Calculations with PBEsol in Quantum ESPRESSO 7.5 were used to determine at which biaxial strain in the (111) plane the strain normal to the plane of BN (zinc blende) came to 0.342 %, within 0.030 %. The calculations were restricted to the settings -2, -1, +1 and +2 %, and no other values were accessible.

The search began at +2 %, which gave -0.322 %. The result up to this point had been too low. As a crystal that is stretched in a plane usually gets thinner across it, +1 % lay on the side that should correct this, and it gave -0.162 %.

Drawing a straight line through the last two results placed the target near -2.1 %. The closest setting available was -2 %, and it gave 0.332 %. This met the target within the tolerance, which concluded the search.